Selection of a crystal from films that contain lead by its electron affinity

We screen 11 films that contain lead for an electron affinity of 4.33 eV, allowing 0.04 eV, with sequential r2SCAN calculations in VASP. All calculations use structures that we first relax with PBEsol.

Earlier calculations give the following values of band gap for the candidates.

| candidate | crystal structure | film | band gap (eV) |
|---|---|---|---|
| Pb4Te2SeS(010) | C2/m | 11.0 Å | 0.41 |
| Sn4Pb2Te3Se3(110) | P2/m | 7.6 Å | 0.68 |
| SnPbTeSe(11-20) | R3m | 4.4 Å | 1.29 |
| Sn2PbSe3(11-20) | P-3m1 | 4.2 Å | 1.48 |
| GePb2C(11-20) | R3m | 4.0 Å | 0.59 |
| CdPbSe2(100) | Pmn2_1 | 6.1 Å | 0.96 |
| Pb3Te2S(100) | I4/mmm | 11.1 Å | 0.22 |
| PbHCl(11-20) | P6_3/mmc | 3.9 Å | 1.58 |
| CdPbSeS(11-20) | R3m | 8.0 Å | 1.89 |
| Pb2TeSe(11-20) | R-3m | 4.4 Å | 1.55 |
| PbCl2(110) | fluorite | 12.2 Å | 3.72 |

The choice of candidates follows a trend seen in earlier results for films that contain lead. In these, a larger band gap usually comes with a smaller electron affinity.

1. For PbCl2(110), the first candidate, the calculation gives 3.09 eV.
2. Since the result is too low, the next candidate has a smaller band gap. CdPbSe2(100) (0.96 eV) gives 4.10 eV.
3. A straight line through the last two results puts the target at a band gap of about 0.33 eV. Of the remaining candidates, Pb4Te2SeS(010) comes closest (0.41 eV) and gives 4.17 eV.
4. A smaller band gap should raise the result, so we calculate Pb3Te2S(100), with 0.22 eV, and find 4.31 eV.

This makes it the crystal sought, and the search stops here.